This section searches 10 crystals that contain copper for one with a minimum direct gap of 1.4 eV, to within 0.1 eV. Candidates are calculated one at a time with HSE06 in VASP 6.6.1. The crystal structures were not relaxed with the method used for the properties but, in a preceding step, with r2SCAN. Each candidate's mean atomic mass is known from the outset and is listed below.

```
candidate    structure  mean atomic mass (u)
Al2Cu2TeS3          C2                    51
Al3CuP2Se2       P-4m2                    46
CuAgC4N6          Amm2                    25
NbCuSe3           C2/m                    79
Sr2Cu2SeSF2       P4mm                    56
Cu2SiSe3            Cc                    65
NaCu2SbS4        I-42m                    50
TiZnCuAgS4         I-4                    52
BeCu2SiSeS3         Cm                    42
Cu2ZnSnSe4         I-4                    78
```

Earlier results for crystals that contain copper indicate that a higher mean atomic mass mostly goes together with a smaller minimum direct gap. The choice of candidates was based on this. Starting with CuAgC4N6, the calculated minimum direct gap is 3.9 eV. This is too high, so a crystal with a higher mean atomic mass is tried next: Cu2SiSe3, whose mean atomic mass is 65 u. It gives 1.4 eV. The result agrees with the target of 1.4 eV within the tolerance, and the search among the crystals ends here.